At which pressure does the Fermi velocity of MgIrP2 (R3m) reach 5.099 ×10⁵ m/s, within 0.010 ×10⁵ m/s? Calculations with PBE in VASP 6.6.1 answer this. Calculations can be done at 0, 1, 2 and 3 GPa and at no other setting.

The first value, obtained at 0 GPa, is 5.030 ×10⁵ m/s.
A value that is too low at the outermost setting leaves a single direction open. The search therefore continues with 1 GPa and obtains 5.105 ×10⁵ m/s.
This agrees with 5.099 ×10⁵ m/s to within the tolerance, and the search is complete.